The task is to find, among 14 crystals of three elements, one with a band gap of 2.120 eV ± 0.050 eV. Candidates are calculated one after another with G0W0@PBEsol in VASP. The structures used here had been relaxed beforehand with a different method, PBE+D3(BJ).

Known values of the mean atomic mass for the candidates are as follows.

| candidate | mean atomic mass (u) |
|---|---|
| MoTeSe (P-6m2) | 100.84 |
| Al2SeS (R3m) | 41.25 |
| RbHO (P2_1/m) | 34.16 |
| SiPBr (Ima2) | 46.32 |
| AuHO (Aem2) | 71.33 |
| Ga3InSe4 (P3m1) | 79.98 |
| Sn2SeS3 (Pm) | 68.76 |
| WMoS4 (Pm) | 68.01 |
| WMoS4 (P-6m2) | 68.01 |
| W2SeS3 (P3m1) | 90.47 |
| WMoTe4 (P-6m2) | 131.70 |
| Au2BrCl (I-4m2) | 127.32 |
| Ga4TeSe3 (P3m1) | 80.43 |
| Ga2PBr (R3m) | 62.58 |

For crystals of three elements, earlier results suggest that the mean atomic mass and the band gap mostly move in opposite directions. Candidates with a higher mean atomic mass are therefore expected to have a smaller band gap. Starting with Sn2SeS3, the calculated band gap is 1.539 eV. Because the last result falls short of the target, Ga2PBr is taken next for its lower mean atomic mass of 62.58 u. Its result is 1.709 eV. The straight line through the two latest results reaches the target at a mean atomic mass near 47.64 u, so SiPBr, at 46.32 u the nearest remaining choice, is calculated next. It gives 1.940 eV. The value is too low, so the search turns to a lower mean atomic mass: Al2SeS, at 41.25 u, gives 2.131 eV. That is within the tolerance, so this is the crystal the search was meant to find.